# ZrSi2GeO8 (P2/m): mean nearest-neighbour distance against biaxial strain in the (100) plane

For ZrSi2GeO8 (P2/m), the mean nearest-neighbour distance should be 1.8522 Å, within 0.0010 Å. Which biaxial strain in the (100) plane gives this? PBE calculations in Quantum ESPRESSO 7.5 are used to find out. The available settings are -2, -1, 0, +1 and +2 %, and no others.

The calculation at 0 % comes first. It gives 1.8471 Å.
So far the value is too low. Since stretching a crystal usually moves its atoms apart, we move to +1 %. The result is 1.8526 Å.
The result is close enough to 1.8522 Å. The search ends after two runs.